The aim is to find, among 8 crystals that contain nitrogen, one whose elastic constant C33 comes to 357.84 GPa, within 4.00 GPa. I ran PW91 in GPAW for one candidate at a time.

Earlier calculations give the mean nearest-neighbour distance for all candidates. I list them below.

| candidate | structure | mean nearest-neighbour distance (Å) |
|---|---|---|
| ScGaN2 | P4/mmm | 2.20 |
| ScInN2 | P4/mmm | 2.29 |
| AlN | wurtzite | 1.90 |
| BN | wurtzite | 1.57 |
| GaN | wurtzite | 1.99 |
| YAlN2 | P4/mmm | 2.29 |
| InN | wurtzite | 2.18 |
| ScAlN2 | P4/mmm | 2.16 |

Among crystals that contain nitrogen, the earlier calculations mostly pair a larger mean nearest-neighbour distance with a lower elastic constant C33. I applied this rule only to crystals that contain nitrogen when choosing the next candidate.

The first candidate was ScGaN2. Its elastic constant C33 came out as 323.67 GPa. That is too low, so I moved to a crystal with a smaller mean nearest-neighbour distance: InN, at 2.18 Å. It gave 214.77 GPa. InN did not follow the rule of thumb: its result moved away from the target. So the mean nearest-neighbour distance is only part of the picture, and the search continued. To bring the value up, I turned to a crystal with a smaller mean nearest-neighbour distance. That was GaN, at 1.99 Å, which gave 357.88 GPa. The value is close enough to 357.84 GPa, so this crystal is the one I wanted, found after three runs.